Choice of pressure for a required heat capacity at 300 K in BP (wurtzite)

The heat capacity at 300 K of BP (wurtzite) depends on the pressure. Target: 14.4 J/(K·mol of atoms), tolerance 0.1 J/(K·mol of atoms). Each run is a PBEsol calculation in VASP. Runs are possible at 0, 4, 8 and 16 GPa only.

Start at 0 GPa. Result: 14.7 J/(K·mol of atoms).

Run one was made at an extreme setting and came out too high. That leaves settings on one side only. 4 GPa is next, with a result of 14.4 J/(K·mol of atoms). The result is close enough to 14.4 J/(K·mol of atoms). The search ends here, after two runs.